Which pressure gives SnSiO4 (P2_1/c) a lattice parameter a of 5.18 Å, within 0.01 Å? Runs with PET-OMAD-S+D3(BJ) in UPET settle this. Calculations can only be run at the following settings: 0, 2.5, 5 and 7.5 GPa.

Run 1 at 5 GPa: 5.20 Å.

At present the value is too high. It is known that pressure usually shortens the lattice parameters, so the search moves to 7.5 GPa. This gives 5.18 Å.

This is within the tolerance of the target, so the search ends here.